This memo describes a search for the share of Cu replaced by Ag at which CdCu2SnSe4 (I-42m) has a lattice parameter b of 8.5303 Å, with a tolerance of 0.0100 Å. The calculations use PET-OMat-S in UPET. Only the following settings can be evaluated: 0, 25, 50, 75 and 100 %.

The first run, at 25 %, gives 8.4380 Å.

The result lies below the target. To establish the direction, a second run is carried out at 75 %, which yields 8.5722 Å.

Drawing a straight line through the two most recent results gives an estimate of about 59 %. At 50 %, the nearest setting available, the value is 8.5347 Å.

The search ends at 50 %, where the value is 8.5347 Å, within the tolerance of the target.